For 14 films with (11-20) faces, the surface energy is computed one by one with PET-MAD-S 1.6 using UPET 0.3.1, until a value of 2.16 J/m² within 0.10 J/m² is found. For each candidate, the mean nearest-neighbour distance from earlier calculations is given in the table below.

| candidate | crystal structure | film | mean nearest-neighbour distance (Å) |
|---|---|---|---|
| ZrTiCS(11-20) | R3m | 8.4 Å | 2.231 |
| Cd2NF(11-20) | R-3m | 6.9 Å | 2.247 |
| TaNbN2(11-20) | P-6m2 | 5.9 Å | 2.097 |
| WSi2(11-20) | P6_222 | 3.1 Å | 2.420 |
| AlAg(11-20) | R-3m | 13.3 Å | 2.752 |
| GaInN2(11-20) | P3m1 | 10.0 Å | 1.959 |
| ScP(11-20) | P6_3/mmc | 9.2 Å | 2.586 |
| Al2GaInN4(11-20) | P3m1 | 6.5 Å | 1.869 |
| ZrHfCN(11-20) | P3m1 | 6.4 Å | 2.154 |
| GaSe(11-20) | NiAs type | 7.7 Å | 2.552 |
| Zn2SeS(11-20) | R3m | 7.8 Å | 2.311 |
| LiCuBrCl(11-20) | P3m1 | 5.8 Å | 2.314 |
| BeCdHgSe3(11-20) | P3m1 | 6.1 Å | 2.406 |
| YSc2AlN4(11-20) | R3m | 4.7 Å | 2.001 |

In earlier results for films with (11-20) faces, the mean nearest-neighbour distance and the surface energy mostly change in opposite directions: a larger mean nearest-neighbour distance is accompanied by a lower surface energy. The choice of candidates follows this trend.

1. The search is begun with TaNbN2(11-20), for which 2.57 J/m² is obtained.
2. The value exceeds the target. Next, ZrTiCS(11-20) is chosen for its larger mean nearest-neighbour distance (2.231 Å), and 2.24 J/m² is obtained.

This crystal is accordingly taken as the one that was looked for, and no further crystals are examined.